To identify which of 10 crystals of space group P1 has a band gap of 1.569 eV, within 0.060 eV, candidates are calculated singly with LDA in SIESTA 5.4.2. All structures were relaxed with r2SCAN before these calculations. Each candidate is listed below with its mean atomic mass, which is already known.

```
candidate       mean atomic mass (u)
Nb2PtIrW2Mo2                   141.6
KNaLi6Pb2O8                     35.9
ZnCd5W2N8                       69.2
Sc4AlGa2BN8                     29.3
Mg2InCuSe4                      67.9
Al5Ga3In4As6P6                  59.9
Zn5CdW2N8                       57.4
Hg2GeSnSb3P                    123.6
Hg2GeSnBi3P                    156.3
Si3Ge2Sn3                       73.2
```

In earlier results for crystals of space group P1, the band gap is mostly smaller when the mean atomic mass is higher. This relation is used to select the next candidate. For Hg2GeSnSb3P, the first candidate, the band gap comes out as 0.000 eV. The value lies below the target, so KNaLi6Pb2O8, whose mean atomic mass is lower at 35.9 u, is calculated next. It gives 1.555 eV. This matches the target within the tolerance, so this crystal is the one sought.